**Setting the mean nearest-neighbour distance of MgTiB2O6 (R-3) by varying the biaxial strain in the (11-20) plane**

We look for the biaxial strain in the (11-20) plane that brings the mean nearest-neighbour distance of MgTiB2O6 (R-3) to 1.5231 Å, allowing a tolerance of 0.0002 Å. The calculations use SevenNet-0 in SevenNet. Calculations are available only at -1.6, -0.8, 0, +0.8 and +1.6 %, so the answer has to be one of these settings.

Starting at 0 %, we find 1.5225 Å. The value so far is too low. Since stretching a crystal usually moves its atoms apart, the next setting to try is +1.6 %, which gives 1.5237 Å.

From a straight line through the two latest points, the target should lie at roughly +0.80 %. A run at +0.8 %, the nearest setting to this, yields 1.5232 Å. The result is therefore acceptable and no further runs are needed.